The aim here is to find the share of Hg replaced by Zn that gives MgCdHg2Te4 (Pmm2) a volume per atom of 32.790 Å³ within 0.200 Å³. All calculations were done with PBEsol in SIESTA. Only 0, 25, 50, 75 and 100 % can be used as settings.

A first run at 25 % results in 33.663 Å³.

The value is too high. Since one run alone does not indicate the direction, I tried 75 % next and obtained 32.110 Å³.

A straight line through the last two runs reaches the target at about 53 %. The nearest available setting is 50 %, which gives 32.833 Å³.

This is within the tolerance of the target, so I stopped the search here.

The table below lists all runs described above, in the order in which I carried them out.

```
share replaced (%)	volume per atom (Å³)
25	33.663
75	32.110
50	32.833
```